At what biaxial strain in the (001) plane does the mean nearest-neighbour distance of Al4GaAs2P3 (Imm2) come to 2.3975 Å, within a tolerance of 0.0010 Å? This is settled by calculations at the GFN1-xTB level in tblite. Calculations are, however, available only at 0, +1, +2 and +3 %, so the answer must be drawn from these settings alone.

A first calculation at 0 % produces 2.3909 Å.

It is known that stretching a crystal usually moves its atoms apart. As the result obtained so far is too low, the search moves accordingly to +2 %, where the value is 2.4054 Å.

A linear estimate from the last two points places the target near +0.9 %, so the next run is at +1 %, the closest setting available. It gives 2.3982 Å.

As this is within the tolerance of the target, the search is complete, having required three runs in all.